## Minimum direct gap of GeO2 (rutile) as a function of biaxial strain in the (100) plane

For GeO2 (rutile), the biaxial strain in the (100) plane is sought at which the minimum direct gap equals 1.427 eV to within 0.020 eV. Each run uses PBE in FLEUR MaX-R8.1. The crystal structures were relaxed beforehand with PBEsol. Calculations are available only at -0.75, 0, +0.75 and +1.5 %.

At 0 %, the first run yields 1.529 eV. Being above the target, this result alone does not show which way to move. A run at +1.5 % gives 1.334 eV. A straight line through the two latest runs meets the target at roughly +0.78 %. The next run is therefore at +0.75 %, the nearest available setting, giving 1.423 eV. The result lies within the tolerance, so the search stops here.